### Finding the share of P replaced by As that gives Au2P3 (C2/m) a chosen density

We want to know at which share of P replaced by As the density of Au2P3 (C2/m) comes to 8.9 g/cm³, allowing a deviation of 0.1 g/cm³. Calculations with PET-OMat-S in UPET give the answer. Keep in mind that the settings are fixed in advance. Only 0, 16.7, 66.7, 83.3 and 100 % can be used.

The first run, at 66.7 %, gives 8.6 g/cm³. The result lies too low. One point alone does not show the trend, so we add a run at 83.3 %, which yields 8.7 g/cm³. We are closer now, but not yet there. Going further in the same direction, to 100 %, yields 8.9 g/cm³. This is within the tolerance, so the search ends after three runs.